Out of 13 crystals of space group C2/m, the aim was to find one with an effective hole mass of 0.60 mₑ, allowing 0.05 mₑ. Candidates were calculated one after another with LDA in CP2K.

Earlier calculations had given the band gap for every candidate. These values are collected in the following table.

| candidate | band gap (eV) |
|---|---|
| Mg6ZnGeSe8 | 0.43 |
| Pb7Bi4Se13 | 0.34 |
| ZrGe3O8 | 2.13 |
| ZnGe2O3 | 1.94 |
| Pb5Te4S | 0.38 |
| Ca5SeS4 | 1.97 |
| YAlN2 | 0.67 |
| Ga3Te2Se | 0.74 |
| Ca6As2PI3 | 1.38 |
| Bi4NClO4 | 0.45 |
| Ga4GeO8 | 2.30 |
| CdSn3O4 | 0.66 |
| In2Ge2O7 | 2.10 |

For crystals of space group C2/m, earlier results indicated that a larger band gap mostly went with a larger effective hole mass. We used this to choose among the candidates.

1. For the first candidate, ZrGe3O8, the calculation gave 1.53 mₑ.
2. Since the last result was too high, a candidate with a smaller band gap was taken. For Ca6As2PI3 (1.38 eV), 0.56 mₑ was obtained.

For Ca6As2PI3, the calculation gave 0.56 mₑ, which met the target of 0.60 mₑ.